Tuning the lattice parameter c of Mg3ZnSe4 (Cm) by share of Se replaced by S

To find out which share of Se replaced by S brought the lattice parameter c of Mg3ZnSe4 (Cm) to 6.8503 Å (within 0.0200 Å), I did a series of calculations in UPET 0.3.1 with PET-OMAD-S. I was limited to runs at 0, 25, 50, 75 and 100 %, so no intermediate settings were tried.

I started at 50 %, which gave 7.0338 Å. Too high, and one point was not enough to know the direction. A second run at 0 % gave 7.2044 Å. That moved away from the target, so I went to the other side, to 75 %, which gave 6.9498 Å. Right direction, not far enough. The next run, further along at 100 %, gave 6.8620 Å. That was within the tolerance of the target, so the search stopped there.